The search covers 17 crystals that contain molybdenum. The target is a formation energy of -0.998 eV/atom with a tolerance of 0.050 eV/atom, and each candidate is calculated singly with r2SCAN+rVV10 in VASP 6.6.1. The mean atomic mass is already known for every candidate. The table below lists it.

| candidate | structure | mean atomic mass (u) |
|---|---|---|
| ZrMoS4 | P-6m2 | 52.6 |
| Mo4Te4Se3S | Pm | 96.9 |
| CoMoTeO6 | P2_12_12 | 42.1 |
| TiCo2MoSi2 | Pmn2_1 | 53.0 |
| Nb2ReMoS8 | Pmm2 | 60.4 |
| NiMo3 | Pm-3n | 86.6 |
| MoSnS4 | P3m1 | 57.1 |
| TaMo3 | Fm-3m | 117.2 |
| MoSnS4 | P-6m2 | 57.1 |
| PtMoTe4 | C2/m | 133.6 |
| TiMoTe4 | P-6m2 | 109.0 |
| Mo3Sn | Pm-3n | 101.6 |
| WMoTe4 | Cm | 131.7 |
| VMo3 | Fm-3m | 84.7 |
| WMoTeSeS2 | P3m1 | 91.7 |
| NbMoSe3S | P3m1 | 76.3 |
| TiMoN2 | P-3m1 | 43.0 |

The choice among candidates rests on a trend seen earlier for crystals that contain molybdenum. There, a higher formation energy mostly accompanies a higher mean atomic mass.

The search starts with Mo4Te4Se3S, which gives -0.524 eV/atom.

Too high a value calls for a lower mean atomic mass. The candidate NbMoSe3S, with 76.3 u, is calculated next and gives -0.924 eV/atom.

The value exceeds the target, so the search moves to a lower mean atomic mass. The next candidate, Nb2ReMoS8, has 60.4 u. It yields -1.017 eV/atom.

This is the crystal that was looked for. No further candidate needs to be examined.